The lattice parameter a of MgF2 (fluorite) as a function of pressure: work so far

The question for MgF2 (fluorite) is at which pressure its lattice parameter a reaches 4.890 Å, within 0.010 Å. We answer it with PBE calculations in GPAW. The available settings are 0, 4, 8 and 16 GPa, and any answer must come from this list.

Our first calculation was done at 0 GPa. It gives 4.997 Å. Our current value was too high. Physics helps here: pressure usually shortens the lattice parameters. That fixes the side of the next setting, 4 GPa, and the run there gave 4.938 Å. A straight line through the last two runs reaches the target at about 7.3 GPa. The nearest setting available is 8 GPa, and it gives 4.888 Å. That meets the target of 4.890 Å within the tolerance, which ends the search after three runs.